Here the question is which of 10 crystals that contain bismuth reaches an effective hole mass of 1.2 mₑ, within 0.1 mₑ. The candidates are calculated with r2SCAN in VASP, one at a time. The crystal structures were relaxed beforehand with PBE, a different method from the one used for these values. We begin with what is already known. Earlier calculations provide the band gap for every candidate, and these values are collected here.

```
candidate   structure  band gap (eV)
TiBi2S6          Fdd2            1.4
Bi4TeSeO4        C2/m            0.3
VBi2SbO8          P-1            1.4
Li3BiO4        Pmn2_1            1.8
Na2BiSbO4          C2            1.5
LaAl2BiO6          R3            3.7
LiBiO2       P6_3/mmc            0.9
Cs2BiSbO4          C2            2.6
LuTa2BiSe8         Cm            0.7
Sc2AlBiO6         R32            2.0
```

The choice is guided by earlier results for crystals that contain bismuth. In these, a larger band gap mostly comes with a larger effective hole mass. We begin with TiBi2S6. Its effective hole mass comes out as 0.8 mₑ. That is too low, so the next candidate should have a larger band gap: Li3BiO4, at 1.8 eV. It gives 1.2 mₑ. With this result the search ends: this crystal is the one that was looked for.